At which pressure does Li4HgGeO4 (C2/m) have a lattice parameter a of 12.767 Å? A deviation of up to 0.010 Å is accepted. The search uses SevenNet-0 calculations run in SevenNet 0.13.0. Calculations can be performed at 0, 3, 6 and 12 GPa and at no other setting.

The search starts at 0 GPa. The result is 12.940 Å.

The current value is too high. It is known that pressure usually shortens the lattice parameters. The next setting is chosen on that basis. The run uses 3 GPa. It gives 12.848 Å.

By a straight line through the last two points, the target lies near 5.6 GPa. 6 GPa is the nearest setting available. It yields 12.771 Å.

At 6 GPa the value is 12.771 Å. This is close enough to 12.767 Å. In total, three runs were made.